### Screening films with (11-20) faces for a specified electron affinity

A crystal with an electron affinity of 4.281 eV, within 0.050 eV, was sought among 13 films with (11-20) faces. The electron affinity was calculated for one candidate after another with PBEsol in Quantum ESPRESSO.

For each candidate the band gap was known beforehand from earlier calculations, as shown in the following table.

```
candidate           crystal structure                    film  band gap (eV)
SrAl2InSb(11-20)                 P3m1                   4.5 Å            0.5
In2PN(11-20)                      R3m                   7.6 Å            0.6
AlP(11-20)                   wurtzite                   5.8 Å            1.2
Al3Ga2As3P2(11-20)                R3m                   7.9 Å            1.0
CdSiN2(11-20)                     R3m                   7.8 Å            0.6
GaInP2(11-20)                     R3m                   7.9 Å            0.9
Cd2Si2AsP3(11-20)                   –  8 Å, As at the surface            0.5
AlN(11-20)                   wurtzite                   6.2 Å            2.8
MnHgSeS(11-20)                   P3m1                   4.1 Å            0.5
Mg3Te2S(11-20)                   P3m1                   8.7 Å            2.4
AlGa2In2P5(11-20)                 R3m                   7.9 Å            1.2
Ga3In2As5(11-20)                  R3m                   6.2 Å            0.3
Al3Ga2SbAs4(11-20)                R3m                   4.1 Å            1.6
```

Among films with (11-20) faces, earlier results indicate that the electron affinity is mostly smaller where the band gap is larger. This served as a guide in the search. The first calculation was done for MnHgSeS(11-20) and gave an electron affinity of 4.416 eV. To bring the result down, In2PN(11-20) was taken next, as its band gap of 0.6 eV is larger. It gave 4.571 eV. For In2PN(11-20), the result went the wrong way, which shows that the band gap does not decide everything. The search was continued from there. To bring the result down, Al3Ga2As3P2(11-20) was taken next, as its band gap of 1.0 eV is larger. It gave 4.308 eV. The tolerance is met, so this is the crystal that was being looked for.